## Finding the pressure that gives YInPt2P (P4/nmm) the lattice parameter c I want

The question is at which pressure the lattice parameter c of YInPt2P (P4/nmm) reaches 9.848 Å, within 0.006 Å, and PET-OMAD-S calculations in UPET are used to find it. We can run the calculation at 0, 5, 10 and 15 GPa and at no other setting.

The first run, at 0 GPa, gives 9.973 Å. The value so far is too high, and since pressure usually shortens the lattice parameters, the next setting to try is 5 GPa, which gives 9.936 Å. A straight line through the last two runs reaches the target at about 16.9 GPa. The nearest available setting is 15 GPa, which gives 9.852 Å. This is close enough to 9.848 Å: 15 GPa gives 9.852 Å, found in three runs.